For Sr2ZrRuO6 (P4/mmm), we want to find the pressure at which the lattice parameter c comes to 8.143 Å, within 0.010 Å. We answer this with calculations using MACE-MPA-0 in MACE 0.3.16. It helps to know from the start that runs are possible only at 0, 4, 8 and 16 GPa and at no setting in between.

To start, we run the calculation at 0 GPa. It gives 8.206 Å. Let us use what we know from physics. The current value is too high, and pressure usually shortens the lattice parameters. That points us toward 8 GPa, and the calculation gives 8.085 Å. If we draw a straight line through the last two results, it meets the target at roughly 4.2 GPa. We take the closest available setting, 4 GPa, and get 8.143 Å. This is within the tolerance, so we stop. In total the search needed three runs.